## The pressure that gives VMoSe2S2 (P-6m2) a chosen lattice parameter a

This entry records a search for the pressure at which VMoSe2S2 (P-6m2) attains a lattice parameter a of 3.16 Å to within 0.01 Å, using PBE+D3(BJ) in VASP. For this question the available runs cover 0, 1.5, 3 and 4.5 GPa only.

The first run, at 0 GPa, gives 3.21 Å. Given that pressure usually shortens the lattice parameters, a result that is too high calls for a move toward 3 GPa. The run there gives 3.18 Å.

Taking a straight line through the previous two runs, the target falls at about 5.0 GPa, and the closest setting that can be used, 4.5 GPa, produces 3.16 Å. The result lies within the allowed deviation from the target, so the search ends after three runs.